Among 11 crystals of space group Pmmm, one was sought whose volume per atom came to 12.6 Å³, to within 0.2 Å³. The candidates were calculated one by one with PBEsol, using VASP. Already known for all candidates was the mean atomic mass, as shown in the following table.

```
candidate    mean atomic mass (u)
HfVIrWO8                       61
FeCo3                          58
Al2GaInNi4                     59
HfGeSn2O8                      51
Sc3AlN4                        27
ZnCu3                          64
ScVH2                          24
Sn3PbTeSe2S                   110
VCoSi2                         42
InNi3                          73
Ti3TaSi4                       55
```

Among crystals of space group Pmmm, a higher mean atomic mass had mostly gone with a larger volume per atom in earlier results. The choice of candidates followed this trend.

The search began with ZnCu3, which gave 11.8 Å³.

As the value was below the target, InNi3 was calculated next, having a higher mean atomic mass, 73 u. It gave 12.6 Å³.

It was thus the crystal that had been looked for, with a result matching the target of 12.6 Å³.